Finding the thickness of a film with (110) faces that gives CdGeAs2 (I-42d) a target surface energy

The target here is a surface energy of 0.677 J/m² for CdGeAs2 (I-42d), accepted within 0.003 J/m². Runs at different values of the thickness of a film with (110) faces are calculated with r2SCAN+D3(BJ)-ATM in the unnamed plane-wave code until one meets it. Only the settings 4.2, 8.4, 12.6 and 16.8 Å can be computed.

At 12.6 Å, the first calculation gives 0.687 J/m². The value is too high. Since one run alone does not tell which direction lowers it, a second run follows at 4.2 Å, giving 0.583 J/m².

The runs at 4.2 Å and 12.6 Å bracket the target. A run at 8.4 Å, which lies between them, gives 0.679 J/m². That is close enough to the target of 0.677 J/m², and the search stops after three runs.

The table below lists every run described above, in the order in which it was made.

```
thickness (Å)  surface energy (J/m²)
12.6                           0.687
4.2                            0.583
8.4                            0.679
```